## Determination of the biaxial strain in the (001) plane required for a given in-plane stress of LaIrSi3 (I4mm)

We determine the biaxial strain in the (001) plane for which the in-plane stress of LaIrSi3 (I4mm) comes to -2.43 GPa, within 0.40 GPa, by a sequence of calculations with PW91 in SIESTA. At settings other than -2, -1, +1 and +2 %, no runs could be done.

At +1 %, the first calculation yields 2.02 GPa. It is known that more stretching needs more tensile stress. With the current value too high, the search therefore moves to -2 %, where the result is -4.58 GPa. A straight line fitted through the two latest points meets the target near -1.0 %. The closest setting available, -1 %, yields -2.21 GPa. This result is close enough to the target of -2.43 GPa, so the search stops here, after three runs in total.